Which pressure gives Li (bcc) a Fermi velocity of 8.367 ×10⁵ m/s, within 0.005 ×10⁵ m/s? Each run is a PBE calculation in Elk. Geometry relaxation was done separately, with PBEsol. Calculations can be done at 0, 0.5, 1 and 2 GPa only.

First run at 0 GPa: 8.387 ×10⁵ m/s. First run at an extreme setting: the value is too high. All remaining settings lie on one side of it. Next is 0.5 GPa, with a result of 8.364 ×10⁵ m/s. This is within the tolerance, so the search ends. By interpolation, 8.367 ×10⁵ m/s exactly would fall at about 0.435 GPa.